We search 9 crystals that contain zinc for a minimum direct gap of 0.602 eV, allowing a deviation of 0.100 eV. The calculations, one candidate at a time, use WC in Quantum ESPRESSO. Before these calculations, all structures were relaxed with a different method, HSE06. For each candidate we already know the mean atomic mass, as listed below.

| candidate | mean atomic mass (u) |
|---|---|
| ZnAlSbTe (R3m) | 85.43 |
| HfTiZn2O6 (R3) | 45.31 |
| ZrTiZn2O6 (R3) | 36.58 |
| Ba3ZnN2O (P4/mmm) | 74.48 |
| TiZn2GeO6 (R3) | 34.73 |
| Zn2InCuS4 (I-42m) | 54.67 |
| TiZn2SnO6 (R3) | 39.33 |
| ZnCuAgSiS4 (I-4) | 49.14 |
| TiZn2PbO6 (R3) | 48.18 |

We can guide the search with a trend seen in earlier results for crystals that contain zinc: where the mean atomic mass is higher, the minimum direct gap is mostly smaller.

The calculation for ZrTiZn2O6, our first candidate, yields 3.286 eV.

Because the value is above the target, we look for a higher mean atomic mass and take Ba3ZnN2O (74.48 u). Its result is 0.424 eV.

Since we are below the target, the next candidate should have a lower mean atomic mass. We choose Zn2InCuS4, whose mean atomic mass is 54.67 u, and get 0.659 eV.

With this result the search is over, because this crystal is the one being sought.